Candidates from crystals of space group Pmm2 with a required maximum zone-centre phonon frequency without LO shift

The question here is which of 10 crystals of space group Pmm2 has a maximum zone-centre phonon frequency without LO shift of 252.67 cm⁻¹, within 20.00 cm⁻¹. The maximum zone-centre phonon frequency without LO shift is calculated one candidate at a time with LDA in the unnamed code.

For each candidate, the volume per atom is already known from previous calculations. The values are:

```
candidate   volume per atom (Å³)
CaTiSeO2                  15.216
AlGa3SbN3                 15.146
SrCaTiSnO6                12.223
AlGa3SbP3                 21.566
Ru2AsO                    12.499
Ga3BSbP3                  19.018
Ru2AsTe                   17.245
AlGa3SbAs3                23.475
B4PN3                     10.286
Cs2ZnPbBr6                33.644
```

Earlier results for crystals of space group Pmm2 show that those with a larger volume per atom mostly have a lower maximum zone-centre phonon frequency without LO shift. This guides the choice of the next candidate.

The first candidate is AlGa3SbP3, and its maximum zone-centre phonon frequency without LO shift comes out as 419.58 cm⁻¹. To bring the value down, we go to a larger volume per atom. The candidate AlGa3SbAs3, at 23.475 Å³, gives 367.37 cm⁻¹. That is above the target, so we choose Cs2ZnPbBr6, whose volume per atom of 33.644 Å³ is larger. It gives 250.28 cm⁻¹. This crystal is the one sought, and the search ends with three runs in total.